## Search over pressure for a set density in Cd2TeSe (P3m1)

For Cd2TeSe (P3m1), the pressure is varied until the density comes within 0.040 g/cm³ of 6.114 g/cm³. All runs use PBEsol in SIESTA 5.4.2. No setting other than 0, 2, 4 and 8 GPa is open for a run.

At 0 GPa, the first result is 5.715 g/cm³.

A value that is too low calls for a change of setting. It is known that pressure raises the density. This points to 4 GPa. With 4 GPa, the value is 6.134 g/cm³.

The result meets the target within the tolerance. No further runs are needed.

By interpolation, exactly 6.114 g/cm³ corresponds to about 3.81 GPa.